Goal: a lattice parameter b of 3.88 Å for AlGa3AsP3 (R3m), within 0.01 Å, by choosing the share of Ga replaced by In. Method: LDA, run in SIESTA 5.4.2. Only the settings 0, 33.3, 66.7, 83.3 and 100 % are open to us.

First run: at 33.3 %, the result is 3.95 Å. This value is too high. One run does not show which way to go. So a second run is made at 66.7 %, and it gives 4.03 Å. A straight line through the last two runs reaches the target at about 4 %. The nearest available setting is 0 %. It gives 3.88 Å. The result is close enough to 3.88 Å. The search is complete after three runs.